### Tuning the volume per atom of AlAs (zinc blende) by biaxial strain in the (001) plane

This section determines, by PET-OMat-S+D3(BJ) calculations in UPET, the biaxial strain in the (001) plane for which the volume per atom of AlAs (zinc blende) is 22.62 Å³, within 0.03 Å³. The admissible settings for a run are limited to -1.5, -0.75, 0, +0.75 and +1.5 %.

The first run, at -1.5 %, gives 22.43 Å³. At this stage the result was too low. It is known that stretching a crystal usually gives it more volume. Accordingly, the search moved to 0 %, where the calculated value was 22.78 Å³. A linear estimate from the last two runs places the target near -0.69 %. The closest available setting is -0.75 %, which gives 22.61 Å³. This satisfies the tolerance. In total the search comprised three runs.